**TiCu (P4/nmm): finding the pressure that gives a target maximum zone-centre phonon frequency without LO shift**

At which pressure does the maximum zone-centre phonon frequency without LO shift of TiCu (P4/nmm) come to 270.63 cm⁻¹, within 1.00 cm⁻¹? This is determined here by calculations with EAM, carried out in LAMMPS 22 Jul 2025. Runs can be performed at 0, 1.5, 3 and 6 GPa, and at no settings in between.

At 0 GPa, the first calculation gives a value of 266.90 cm⁻¹. The opening run sat at one end of the available settings, and the value it produced was too low. The remaining candidates all lie on one side, so 1.5 GPa comes next. Its result is 274.03 cm⁻¹. Both neighbouring settings, 0 GPa and 1.5 GPa, miss the tolerance, although the target of 270.63 cm⁻¹ lies between their results. The search therefore reports 1.5 GPa as the closest, with 274.03 cm⁻¹. Interpolating linearly between the two results gives an estimate of about 0.8 GPa.